**A search over the biaxial strain in the (001) plane for the in-plane stress of ZrHfNi2Si4 (Pm)**

The target is an in-plane stress of -2.80 GPa for ZrHfNi2Si4 (Pm), with a tolerance of 0.60 GPa, and the setting to be varied is the biaxial strain in the (001) plane. The calculations are done with PET-OMat-S in UPET. Runs can be carried out only at -3, -1.5, +1.5 and +3 %, so the answer has to be found among these settings.

At +1.5 %, the first run gives a value of 3.08 GPa. More stretching needs more tensile stress, as is known from physics. With the current value too high, this fixes the side on which the next setting lies, and -3 % was therefore run. Its result was -5.88 GPa.

Drawing a straight line through the last two runs places the target near -1.5 %. The closest setting that can be used is -1.5 %, and there the result is -2.58 GPa. This is close enough to the target to end the search, which took three runs in total.